Our aim is an in-plane stress of 1.4 GPa for Si7Sn (P-43m), within 0.1 GPa. The setting to vary is the biaxial strain in the (001) plane, and each run is a PBE calculation in VASP. Runs can be done at -1, -0.5, +0.5 and +1 %, but not at any setting in between or beyond.

Our starting point is -1 %, which gives -1.5 GPa. The value we have is too low, and we know that more stretching needs more tensile stress. That points us to +0.5 %. This run gives 0.7 GPa. From a straight line through the two latest results, the target should be reached at about +0.98 %. Running at +1 %, the nearest option, gives 1.4 GPa. That meets the target of 1.4 GPa. The search is complete after three runs.